# Finding the biaxial strain in the (100) plane that gives GaNi5P (P4/mmm) a chosen density

Which biaxial strain in the (100) plane gives GaNi5P (P4/mmm) a density of 8.58 g/cm³, within 0.01 g/cm³? To find out, we calculate the density with LDA in CP2K 2026.2 at several settings. We can carry out runs at -1.6, -0.8, 0, +0.8 and +1.6 % and at no other settings.

The first run, at 0 %, gives 8.61 g/cm³. So far the value is too high. Physics gives a clear hint here: stretching a crystal usually lowers its density. Following that hint, we move to +1.6 % and obtain 8.48 g/cm³. With the target between the values at 0 % and +1.6 %, the next setting is +0.8 %. There we find 8.54 g/cm³. No available setting meets the tolerance. The neighbours 0 % and +0.8 % bracket 8.58 g/cm³, yet both miss it by too much. The best we can offer is 0 %, which gives 8.61 g/cm³. Interpolating linearly between them puts the target at roughly +0.34 %.